**Selecting one of the crystals of four elements by its Young's modulus**

Which of 13 crystals of four elements reaches a Young's modulus of 51.31 GPa, within 3.00 GPa? To answer this, I computed the Young's modulus of one candidate at a time with PET-OMat-S+D3(BJ) in UPET 0.3.1.

The volume per atom of every candidate is known from earlier calculations and is given in the following table.

| candidate | structure | volume per atom (Å³) |
|---|---|---|
| GaInTeSe | Pm | 29.55 |
| GeSnBi4Te8 | Cm | 32.50 |
| Al3Ga2InP6 | Pm | 21.01 |
| Ge2Sn2SeS7 | P3m1 | 21.64 |
| ZnCdAs2S6 | C2 | 21.70 |
| In7Sb3As3P | P1 | 30.71 |
| Al2Ga2InP5 | R3m | 21.22 |
| NaLaMg4As4 | P2/m | 23.31 |
| Mg2GeSnN4 | Pc | 12.90 |
| YAgTeSe | R3m | 25.51 |
| InBiSb6Te12 | Pm | 31.78 |
| LiGa2AgS4 | I-42m | 20.18 |
| Bi2Sb2Te3S3 | Cm | 28.72 |

For crystals of four elements, previous results indicate that the Young's modulus is mostly lower when the volume per atom is larger. This guided my selection.

1. I started the search with NaLaMg4As4, whose Young's modulus came out as 84.19 GPa.
2. This is too high, so I turned to a crystal with a larger volume per atom: Bi2Sb2Te3S3, whose volume per atom is 28.72 Å³. It gave 45.35 GPa.
3. Since the result is below the target, the next candidate was YAgTeSe, with a smaller volume per atom of 25.51 Å³. This gave 53.90 GPa.

This agrees with 51.31 GPa within the tolerance, so no further candidates needed to be examined.